Calculations with MACE-MPA-0+D3(BJ) in MACE were used to find at which biaxial strain in its plane the film height of ZrHfS4 (single layer) came to 2.93 Å, within 0.01 Å. The available settings were limited to 0, +0.75, +1.5 and +3 %, and no runs were made at other values.

The run at +1.5 % came first and gave 2.87 Å. The result was too low, and by itself it could not show the direction to take. A run at +0.75 % followed and gave 2.90 Å.

A straight line through the last two runs reached the target at about 0.00 %. The nearest available setting, 0 %, gave 2.92 Å. This lay within the tolerance, and no further settings were tried.